**Picking a crystal by Debye temperature from among crystals that contain indium**

Which of these 8 crystals that contain indium has a Debye temperature of 203 K? We accept anything within 3 K and check candidates one by one with PET-OMAD-S calculations in UPET 0.3.1.

Each candidate's volume per atom is already known from earlier calculations, and the table collects them:

\begin{tabular}{lrr}
\hline
candidate & structure & volume per atom (Å³) \\
\hline
Lu3InC & Pm-3m & 21.06 \\
GaIn3SbAs2P & Pm & 27.52 \\
Li2InRh & F-43m & 15.08 \\
In6SbAs4P & P3m1 & 28.76 \\
Al2In2SbP3 & Amm2 & 24.80 \\
GaInAs2 & R3m & 25.52 \\
ScAlInN3 & P3m1 & 10.66 \\
In3AsN2 & I-4m2 & 19.13 \\
\hline
\end{tabular}

We can use a trend from earlier results: among crystals that contain indium, when the volume per atom goes up, the Debye temperature mostly goes down. So when the Debye temperature should be lower, we pick a candidate whose volume per atom is larger.

1. We start with Al2In2SbP3, and its Debye temperature comes out as 304 K.
2. Too high. GaIn3SbAs2P, whose volume per atom is 27.52 Å³, is larger in volume per atom and gives 238 K.
3. The result exceeds the target, so a larger volume per atom is needed. In6SbAs4P has 28.76 Å³ and gives 202 K.

This is the one, so we stop the search here.